The aim is to find the pressure at which Ba2TiPbO6 (P4/mmm) has a volume per atom of 14.25 Å³, within 0.07 Å³. The volume per atom is calculated with SevenNet-l3i5 in SevenNet. Calculations are available only at 0, 5, 10 and 15 GPa.

The search begins at 15 GPa, with a result of 13.35 Å³.

So far the value is too low. The next setting, 5 GPa, is chosen on the side indicated by the fact that pressure lowers the volume per atom, and it gives 14.23 Å³.

The target value 14.25 Å³ is reached within the tolerance, which ends the search.